**Reaching a target mean nearest-neighbour distance in SiGe (zinc blende) by varying the biaxial strain in the (110) plane**

This study searches for the biaxial strain in the (110) plane that brings the mean nearest-neighbour distance of SiGe (zinc blende) to 2.4042 Å, to within 0.0020 Å, using PBE+rVV10L calculations in VASP. Only the settings -1.2, 0, +1.2 and +2.4 % were available for the runs.

The first run, at 0 %, gives 2.4247 Å. At this point the result is too high. It is known that stretching a crystal usually moves its atoms apart. This points the search toward −1.2 %, where the value is 2.4034 Å. This is within the tolerance of the target, so the search ends here. If one interpolates between the runs, 2.4042 Å is obtained exactly at approximately −1.15 %.